# Search for a target elastic constant C44 among crystals that contain germanium

The elastic constant C44 of 12 crystals that contain germanium is calculated one candidate at a time, with SevenNet-0 in SevenNet, until one comes within 2 GPa of 42 GPa. Values of mean nearest-neighbour distance from earlier calculations are available for all candidates and are given below.

```
candidate	mean nearest-neighbour distance (Å)
SrGeTeSe6 (P312)	2.640
Pd4SiGe (P-6m2)	2.564
Sc2GeTe4 (I-4m2)	2.910
Mn6GeSnC2 (P4/mmm)	2.063
In2Pd3Ge (R-3m)	2.648
ZrHfGe2O6 (R3m)	2.018
MgZnGe2O6 (R3)	1.921
CaGeO3 (cubic perovskite)	2.052
Si9Ge (R3m)	2.368
CaMgGe (half-Heusler)	2.943
CoRuSiGe (P4mm)	2.466
Mn3CdGe2 (P6/mmm)	2.513
```

The choice was guided by a trend found in earlier results for crystals that contain germanium: where the mean nearest-neighbour distance is larger, the elastic constant C44 is mostly lower.

For the first candidate, Pd4SiGe, the elastic constant C44 comes out as 27 GPa.

The value falls short of the target. The next candidate therefore has a smaller mean nearest-neighbour distance: CoRuSiGe, at 2.466 Å, which gives 10 GPa.

CoRuSiGe does not follow the rule of thumb, as its result lies further from the target. Factors other than the mean nearest-neighbour distance thus contribute. The search proceeds. To raise the result, a candidate with a smaller mean nearest-neighbour distance is selected: Mn6GeSnC2 (2.063 Å), giving 23 GPa.

This result is too low, so a crystal with a smaller mean nearest-neighbour distance is taken next: MgZnGe2O6, with 1.921 Å. It gives 43 GPa.

Its value lies within the tolerance, and it is thus the crystal sought.